This section finds the thickness of a film with (110) faces at which Li (bcc) has a mean nearest-neighbour distance of 2.8854 Å, within 0.0040 Å. The runs use PET-MAD-S 1.6 in UPET. The available runs are limited to 4.9, 7.3, 9.7 and 12.1 Å.

At 12.1 Å, the first run gives 2.9660 Å. Too high a result at the end of the range leaves only one direction open. The first run gave such a result. The next run therefore uses 9.7 Å. It yields 2.9541 Å. The last step went the right way, but not far enough. The next run is at 4.9 Å, further on. It gives 2.8842 Å. The result is close enough to the target. The search took three runs.